# Tuning the mean nearest-neighbour distance of Na5LiS6 (Amm2) by biaxial strain in the (010) plane

This study addressed the biaxial strain in the (010) plane required for a mean nearest-neighbour distance of 2.4789 Å in Na5LiS6 (Amm2), within 0.0008 Å. The mean nearest-neighbour distance was calculated with PET-MAD-S 1.6 using UPET 0.3.1. Only the settings 0, +0.8, +1.6 and +2.4 % were available for the calculations.

A first calculation was performed at +2.4 % and yielded 2.4886 Å.

The value obtained so far was too high. Since stretching a crystal usually moves its atoms apart, the search moved to +0.8 %, which gave 2.4790 Å. The result was accordingly accepted as matching the target of 2.4789 Å, and the search was stopped.